**Determination of the biaxial strain in the (010) plane that yields a prescribed mean nearest-neighbour distance in Al2GaIn2P5 (Cm)**

A sequence of runs with WC in SIESTA is carried out to identify the biaxial strain in the (010) plane at which the mean nearest-neighbour distance of Al2GaIn2P5 (Cm) equals 2.37 Å within 0.01 Å. The settings considered here are restricted to -3, -2, -1 and 0 %.

Starting at 0 %, the calculation gives 2.41 Å.

It is known that stretching a crystal usually moves its atoms apart. With the current value too high, the calculation was therefore repeated at -2 %, which yielded 2.39 Å.

Although the value moved toward the target, it did not reach it, and the search is continued at -3 %, which gives 2.37 Å.

The result is therefore sufficiently close to the target of 2.37 Å, and no further runs were needed.